Aim: find the biaxial strain in the (001) plane at which CdHg5S6 (Pm) has a mean nearest-neighbour distance of 2.5700 Å, within 0.0010 Å. Calculations with PBE in the unnamed plane-wave code. Available settings for the runs: -2.25, -1.5, -0.75 and 0 %. No other values can be run.

First run at 0 %: 2.5856 Å. Value too high at this point. Because stretching a crystal usually moves its atoms apart, the correction points toward -0.75 %. Run at -0.75 %: 2.5781 Å. A straight line through the last two runs reaches the target at about -1.56 %. Nearest available setting -1.5 %: 2.5695 Å. The target was 2.5700 Å, and this result is within tolerance. Done.

The table gives every run in order of execution.

| strain (%) | mean nearest-neighbour distance (Å) |
|---|---|
| 0 | 2.5856 |
| -0.75 | 2.5781 |
| -1.5 | 2.5695 |